Among 9 crystals of the Cu3Au type, we search for one with a transverse speed of sound of 1.467 km/s within 0.030 km/s, calculating each candidate separately with SevenNet-0 in SevenNet 0.13.0.

Earlier calculations give the following values of mean nearest-neighbour distance for the candidates.

| candidate | mean nearest-neighbour distance (Å) |
|---|---|
| NiCu3 | 2.539 |
| Co3Rh | 2.541 |
| Pd3Pt | 2.798 |
| NiAg3 | 2.840 |
| TiAl3 | 2.814 |
| InPt3 | 2.866 |
| NiAu3 | 2.849 |
| NiPt3 | 2.741 |
| Zr3Ga | 3.084 |

Since earlier results for crystals of the Cu3Au type show that a larger mean nearest-neighbour distance mostly comes with a lower transverse speed of sound, the mean nearest-neighbour distance serves as a guide.

Starting with Co3Rh, the calculation gives a transverse speed of sound of 2.525 km/s.

To bring the result down, the search picks a crystal with a larger mean nearest-neighbour distance: InPt3 (2.866 Å). It gives 1.482 km/s.

Since this crystal meets the target, the search is complete after two runs.